**Which strain along [001] under uniaxial stress gives the wanted volume per atom for Ba2GeO4 (I4/mmm)**

The question was which strain along [001] under uniaxial stress brings the volume per atom of Ba2GeO4 (I4/mmm) to 14.739 Å³, give or take 0.010 Å³. I answered it with PBEsol runs in the unnamed plane-wave code. The calculations can only be done at -1, 0, +1 and +2 %, so those are the values to pick from.

At 0 %, the result was 14.601 Å³.

The value so far is too low. We know that stretching a crystal usually gives it more volume. So I tried +1 % next. It gives 14.670 Å³.

A linear estimate from the last two runs puts the target near +2.0 %. I used +2 %, the closest setting available. The result was 14.743 Å³.

This lies within the tolerance of the target. The search took three runs.